Crystals that contain sulfur with a given Fermi velocity

Which of 12 crystals that contain sulfur has a Fermi velocity of 2.359 ×10⁵ m/s, within 0.090 ×10⁵ m/s? The Fermi velocity is calculated with LDA in FLEUR, one candidate at a time. The crystal structures were relaxed beforehand with rev-vdW-DF2.

For every candidate the mean atomic mass is available beforehand:

| candidate | mean atomic mass (u) |
|---|---|
| Co2SeS (P4mm) | 57.2 |
| ReSeS (R3m) | 99.1 |
| NbS2 (R3m) | 52.3 |
| Fe2SeS (P4mm) | 55.7 |
| TaSeS (R3m) | 97.3 |
| MnNiS2 (R3m) | 44.4 |
| FeS (P4/nmm) | 44.0 |
| Cu2SeS (P4mm) | 59.5 |
| PdS2 (CdI2 type) | 56.8 |
| HgSnS2 (P4mm) | 95.9 |
| CrS2 (CdI2 type) | 38.7 |
| HgBiS2 (P3m1) | 118.4 |

The candidates are crystals that contain sulfur. Earlier results for crystals that contain sulfur indicate that a higher mean atomic mass mostly comes with a higher Fermi velocity, and this guides which candidate is tried.

HgBiS2 comes first and gives 4.356 ×10⁵ m/s.

Too high: the search moves to a lower mean atomic mass, choosing HgSnS2 (95.9 u). The result is 7.925 ×10⁵ m/s.

The result for HgSnS2 moved away from the target, against the rule of thumb, so the mean atomic mass is not all that counts. The search continues. The next candidate, CrS2, has a lower mean atomic mass of 38.7 u and gives 2.331 ×10⁵ m/s.

This crystal is the one that was looked for. No further candidates are checked.